To determine at which share of Al replaced by In the longitudinal speed of sound of MgAl (R-3m) comes to 6.1 km/s (within 0.2 km/s), we performed a series of PET-MAD-S 1.6 calculations with UPET 0.3.1. Runs can be carried out only at 0, 25, 50, 75 and 100 %, with no intermediate settings.

We began at 100 %, which yields 3.6 km/s. With the first run placed at one end of the range of settings and its result too low, all remaining candidates lie on a single side. Among them, 75 % comes next, and it gives 4.2 km/s. The last step went in the right direction but not far enough, so we continued further to 50 %, which gives 4.7 km/s.

Moving in the same direction to 0 %, since the last step had not gone far enough, we find 6.5 km/s. Because the target lies between the values found at 0 % and 50 %, a run at 25 %, between these settings, followed and gave 5.4 km/s. Between the neighbouring settings 0 % and 25 %, the result passes through the target of 6.1 km/s, yet neither of them lies within the tolerance. The setting 0 % comes closest, giving 6.5 km/s, and a straight line between the two results reaches the target at about 9 %.